The task is to find the strain along [1-100] under uniaxial stress at which LuAl3O6 (R3) has a mean nearest-neighbour distance of 1.8842 Å, within 0.0004 Å. I use PET-MAD-S 1.6+D3(BJ) calculations in UPET 0.3.1 for it. I can run the calculations at -1.6, -0.8, 0, +0.8 and +1.6 % and at no other settings.

I start at 0 % and get 1.8924 Å. The value so far is too high. Since stretching a crystal usually moves its atoms apart, I move to -1.6 %, which gives 1.8840 Å. That result is close enough to 1.8842 Å, and the search ends after two runs.